### The band gap across crystals of 5 elements and the crystal closest to a target

We are looking among 14 crystals of 5 elements for one with a band gap of 1.856 eV, give or take 0.200 eV. Each candidate is calculated separately with r2SCAN in GPAW. Structure relaxation was done first, with LDA, and the values here build on those structures.

Here is the mean atomic mass of every candidate, which we know beforehand.

```
candidate      structure  mean atomic mass (u)
Li4Fe4Te3SeS4       P3m1                  52.6
Ta2W2Mo2As5P          Cm                 110.6
ScAlGaInO6            R3                  35.2
K2SnBiAsS6            P3                  61.2
BaNaZrNbO6         F-43m                  44.0
Li4Fe4TeSe3S4       P3m1                  46.5
BaSrHfTiO6          Pmm2                  54.7
TaWMoAs2P             Cm                 106.9
CsZnBP2O8            P-1                  30.7
LaY2ScSi4O14          C2                  31.7
BaSrTiSnO6         F-43m                  48.8
TaAlSiGeO8         I-4m2                  36.4
TaWMoAsP2             Cm                  99.6
NaLiTaVO6             R3                  35.8
```

The choice follows a trend seen for crystals of 5 elements. Earlier results show that a higher mean atomic mass mostly comes with a smaller band gap.

1. We start with NaLiTaVO6: 2.532 eV.
2. Since that is too high, we choose BaNaZrNbO6, with a higher mean atomic mass of 44.0 u, and obtain 2.895 eV.
3. BaNaZrNbO6 went the wrong way despite its mean atomic mass. So mean atomic mass alone does not decide it, and the search goes on. Since that is too high, we choose K2SnBiAsS6, with a higher mean atomic mass of 61.2 u, and obtain 1.726 eV.

The search stops with this crystal, since it is the one we were looking for.